The volume per atom of ZrHfN2O (Cm) should come to 12.03 Å³, within 0.04 Å³. Runs with PBEsol in VASP 6.6.1 search for the biaxial strain in the (010) plane that gives it. The only available settings are 0, +1.5, +3 and +4.5 %.

Starting at 0 % gives 11.79 Å³. Stretching a crystal usually gives it more volume. With the current value too low, the next setting is +3 %, which yields 12.28 Å³.

From the last two runs, a straight line points to about +1.5 %. Running at the nearest setting, +1.5 %, gives 12.02 Å³. That is close enough to the target of 12.03 Å³, and the search stops after three runs.

Below are all runs from this page, in the order they were made.

```
strain (%)  volume per atom (Å³)
0                          11.79
3                          12.28
1.5                        12.02
```